Among 9 crystals of two elements, the one with a Fermi velocity of 8.55 ×10⁵ m/s, within 0.20 ×10⁵ m/s, was sought by calculating one candidate after another with vdW-DF-cx in Quantum ESPRESSO 7.5. Before these calculations, all structures were relaxed with r2SCAN. The mean atomic mass, already known for each candidate, is listed in the following table.

| candidate | structure | mean atomic mass (u) |
|---|---|---|
| NiRu3 | Pmm2 | 90.5 |
| HgTe | rock salt | 164.1 |
| ZnTe | rock salt | 96.5 |
| TiRu | CsCl type | 74.5 |
| La3Tl | Cu3Au type | 155.3 |
| Al2In | CdI2 type | 56.3 |
| NbPt | CsCl type | 144.0 |
| YS | rock salt | 60.5 |
| NiCu3 | Cmmm | 62.3 |

The choice of candidates was guided by a trend seen earlier for crystals of two elements: where the mean atomic mass is higher, the Fermi velocity is mostly lower.

1. Starting with La3Tl, the calculation yields 2.77 ×10⁵ m/s.
2. The value is too low, which points to a crystal with a lower mean atomic mass, and NiCu3, whose mean atomic mass is 62.3 u, yields 5.48 ×10⁵ m/s.
3. Since the result lies below the target, the next candidate has a lower mean atomic mass. It is Al2In, at 56.3 u, and it gives 13.00 ×10⁵ m/s.
4. To bring the value down, the search moves to a higher mean atomic mass and takes YS (60.5 u), which gives 8.67 ×10⁵ m/s.

That matches 8.55 ×10⁵ m/s within the tolerance, so this crystal is the one being looked for.